The question is this. At which biaxial strain in the (010) plane does the density of Si2GeN4 (Cc) reach 4.38 g/cm³, within 0.01 g/cm³? We answer it with calculations using PET-OMAD-S in UPET. Not every setting can be computed. The runs are limited to -1, -0.5, 0, +0.5 and +1 %.

At 0 %, the starting point, the value comes out as 4.32 g/cm³.

Here the result is too low. Since stretching a crystal usually lowers its density, we can tell where to look rather than guess. The next run uses −1 %, and it yields 4.38 g/cm³.

This is within the tolerance of the target, so the search ends after two runs.